### Finding the biaxial strain in the (001) plane that gives Cs2SnPbI6 (Pmc2_1) the wanted density

Task: find the biaxial strain in the (001) plane at which the density of Cs2SnPbI6 (Pmc2_1) reaches 5.542 g/cm³, within 0.005 g/cm³. Calculations use LDA in VASP. The run grid is fixed at -0.75, 0, +0.75 and +1.5 %. Points between these settings cannot be run.

At 0 %, the first calculation gives 5.513 g/cm³.

Current result: too low. From physics, stretching a crystal usually lowers its density. So the search moves to -0.75 %. Result: 5.545 g/cm³.

This is within the tolerance. The search ends after two runs.

Interpolated estimate for exactly 5.542 g/cm³: about -0.680 %.